The question was which of these 8 crystals that contain tantalum reaches a formation energy of −2.0608 eV/atom, give or take 0.0400 eV/atom. I worked through them one by one with PBEsol in the unnamed plane-wave code. I already had the volume per atom of every candidate from previous calculations, listed below.

<table>
<tr><th>candidate</th><th>structure</th><th>volume per atom (Å³)</th></tr>
<tr><td>TaCuO3</td><td>R-3c</td><td>10.918</td></tr>
<tr><td>HfTaGe</td><td>I4/mmm</td><td>17.886</td></tr>
<tr><td>HfTaSi</td><td>Ima2</td><td>16.854</td></tr>
<tr><td>Ti2TaSi4Ge2</td><td>C222</td><td>14.506</td></tr>
<tr><td>Ta2Ge2SnC</td><td>I-4m2</td><td>21.276</td></tr>
<tr><td>TaAg3Pt</td><td>Cm</td><td>16.285</td></tr>
<tr><td>Ta2CdMo</td><td>Heusler</td><td>17.331</td></tr>
<tr><td>TaNbMo</td><td>I4mm</td><td>16.723</td></tr>
</table>

From what we already know about crystals that contain tantalum, a higher formation energy usually comes with a larger volume per atom. That guided the next pick.

The first crystal I calculated was HfTaGe, which gave −0.6211 eV/atom. That was too high. I tried TaCuO3 next, with a volume per atom of 10.918 Å³, which is smaller, and found −2.0556 eV/atom. So this one fits, and I did not need to look further.